**Finding the biaxial strain in the (0001) plane that gives InAlN2 (P3m1) a chosen minimum direct gap**

Which biaxial strain in the (0001) plane gives InAlN2 (P3m1) a minimum direct gap of 0.981 eV, to within 0.005 eV? PBEsol runs in Quantum ESPRESSO settle this. Runs are possible only at the following settings: -1.6, -0.8, 0, +0.8 and +1.6 %.

First run: 0 %, giving 0.954 eV.

This is too low, and one run does not show which way to go. A second run at +1.6 % gives 0.993 eV.

By a straight line through the last two points, the target lies at about +1.11 %. +0.8 % is nearest and gives 0.978 eV.

That is within the tolerance. The search stops here, after three runs.